# Reaching a target maximum zone-centre phonon frequency without LO shift in WS2 (P6_3/mmc) by adjusting the biaxial strain in the (0001) plane

At what biaxial strain in the (0001) plane does the maximum zone-centre phonon frequency without LO shift of WS2 (P6_3/mmc) come to 434 cm⁻¹, within 1 cm⁻¹? Calculations with PBE+D3(BJ) in GPAW 26.7.0 answer this. The available settings are limited to 0, +1.2, +2.4 and +3.6 %.

At 0 %, the first calculation yields 440 cm⁻¹.

The first run already used a setting at one end of the range, and its result came out too high. That leaves only the settings on one side, so the next run uses +1.2 %, which gives 434 cm⁻¹. The result falls within the tolerance, so the search is finished after two runs.